I look for a density of states near the Fermi level of 0.45 states/eV per atom, within 0.04 states/eV per atom, among 13 crystals that contain tantalum. The calculations are done with PBEsol in GPAW 26.7.0, one crystal at a time.

For every candidate the mean atomic mass is known in advance, as the following table shows.

| candidate | structure | mean atomic mass (u) |
|---|---|---|
| TaBe2 | cubic Laves | 66.3 |
| ZrTaSi4 | F222 | 64.1 |
| Ta3NbC4 | Cmmm | 85.5 |
| Ta3Nb | Fm-3m | 158.9 |
| TiTaIr2 | P4/mmm | 153.3 |
| Ta2NbP3 | P-62m | 91.3 |
| TaNbW2 | P2/m | 160.4 |
| LiTa2AgS6 | Cmmm | 66.9 |
| HfTaSi4 | Amm2 | 78.6 |
| TaCoRhRu | Pmmm | 111.0 |
| TaWN2 | P-6m2 | 98.2 |
| Ti2TaMo3 | Cmmm | 94.1 |
| TaWSi2Ge2 | Cmmm | 94.4 |

For crystals that contain tantalum, I know from earlier results that the density of states near the Fermi level mostly rises with the mean atomic mass. Where I need a higher density of states near the Fermi level, I pick a candidate whose mean atomic mass is higher.

The first candidate is Ta3Nb. It gives 1.36 states/eV per atom.

The result is too high. The next candidate should have a lower mean atomic mass, so I take HfTaSi4, with 78.6 u, and obtain 0.44 states/eV per atom.

This is close enough to the target of 0.45 states/eV per atom, so I stop here with this crystal after two runs.